The task is to find the biaxial strain in the (001) plane at which Ti2W (I4/mmm) has a density of 9.674 g/cm³, within 0.005 g/cm³. The calculations are carried out with PET-OMAD-S in UPET. Calculations can only be run at the following settings: -1.5, -0.75, 0, +0.75 and +1.5 %.

The first calculation is made at 0 % and gives 9.645 g/cm³. The current value is too low, and stretching a crystal usually lowers its density. This points towards -0.75 %, where the result is 9.671 g/cm³. The target of 9.674 g/cm³ is met within the tolerance, and the search ends here.